This section locates, by PET-OMAD-S calculations in UPET, the biaxial strain in the (10-10) plane for which the strain normal to the plane of MgCdSeS (P3m1) equals -1.3 % within 0.3 %. Calculations are available only at -2.4, -1.2, +1.2 and +2.4 %.

At +2.4 %, the first calculation yields -2.6 %. The value so far is too low. Since a crystal that is stretched in a plane usually gets thinner across it, the next run used +1.2 %, which gave -1.4 %. This result lies within the tolerance, which ends the search after two runs.